This entry determines, by GFN1-xTB calculations in tblite, the strain along [0001] under uniaxial stress at which Si3Sn (R3m) attains a uniaxial stress of -1.631 GPa within 0.400 GPa. For this question I am restricted to runs at -3, -1.5, +1.5 and +3 %.

Beginning with +1.5 %, I get 1.707 GPa. I next try -3 %, because the current value is too high and more stretching needs more tensile stress. The run gives -3.696 GPa.

Drawing a straight line through the two latest results, I expect the target at roughly -1.3 %. The nearest setting I can use is -1.5 %. It gives -1.823 GPa. This result lies close enough to -1.631 GPa, and the search ends after three runs.